Biaxial strain in the (0001) plane needed to reach a target in-plane stress for BaMg2Bi2 (P-3m1)

Goal: find the biaxial strain in the (0001) plane at which BaMg2Bi2 (P-3m1) has an in-plane stress of 1.030 GPa within 0.200 GPa, using PBE+D3(BJ) calculations in VASP 6.6.1. At settings other than -3, -1.5, +1.5 and +3 %, no runs can be done.

With +3 % as the starting point, the value is 1.921 GPa. It is known that more stretching needs more tensile stress. With the current value too high, that points to -1.5 %, and the run there gives -1.154 GPa. Following a straight line through the last two runs leads to about +1.7 %. At +1.5 %, nearest to that, the result is 1.032 GPa. The target of 1.030 GPa is met within the tolerance, and the search is complete after three runs.

Below, the runs appear in the sequence in which they were carried out.

| strain (%) | in-plane stress (GPa) |
|---|---|
| 3 | 1.921 |
| -1.5 | -1.154 |
| 1.5 | 1.032 |